### Finding the strain along [110] under uniaxial stress that gives SiC (zinc blende) a desired density

At which strain along [110] under uniaxial stress does the density of SiC (zinc blende) come to 3.155 g/cm³, within 0.004 g/cm³? We settle this by calculations with PET-OMat-S in UPET. Calculations are available only at the following settings: -2, -1, 0, +1 and +2 %.

Starting at 0 %, the result is 3.178 g/cm³. The value so far is too high. Since stretching a crystal usually lowers its density, the next setting to try is +2 %, which gives 3.135 g/cm³.

From a linear estimate based on the last two runs, the target should be reached near +1.1 %. The closest setting we can use is +1 %, and it yields 3.156 g/cm³. With that, the target is met within the tolerance, and the search ends.